### Search among single layers that contain sulfur for a given effective hole mass

Question: which of 12 single layers that contain sulfur has an effective hole mass of 0.523 mₑ, within 0.010 mₑ? The effective hole mass is calculated with r2SCAN+D3(BJ) in VASP, one candidate at a time.

The candidates and their band gap, taken from earlier calculations:

```
candidate    band gap (eV)
PtSnSe2S2            1.459
InSbS                2.162
Bi2Te2S              1.224
Hf2Sn2Se5S3          1.218
Mo4Se5S3             1.649
Hf2SnS6              1.457
ZrHf2Te2S4           0.826
HfPtSe2S2            0.818
HfSn2SeS5            1.093
PtSn2S6              1.740
W4Se7S               1.704
Sb4Te4SeS            0.962
```

Earlier results for single layers that contain sulfur show that those with a larger band gap mostly have a larger effective hole mass. This guides the choice of candidates.

1. First, HfPtSe2S2 is calculated, giving 0.351 mₑ.
2. Too low. Moving to a larger band gap, Hf2Sn2Se5S3 (1.218 eV) is calculated next and gives 0.344 mₑ.
3. The rule fails for Hf2Sn2Se5S3, whose result is further from the target. The band gap is not all that counts. Since the result falls short of the target, the search turns to Mo4Se5S3, whose band gap is larger, at 1.649 eV. Its result is 0.584 mₑ.
4. From the last two results, a linear estimate places the target at a band gap of about 1.539 eV. The candidate nearest to this is PtSnSe2S2, with a band gap of 1.459 eV. It gives 0.518 mₑ.

This is within the tolerance of the target, so this crystal is the one sought.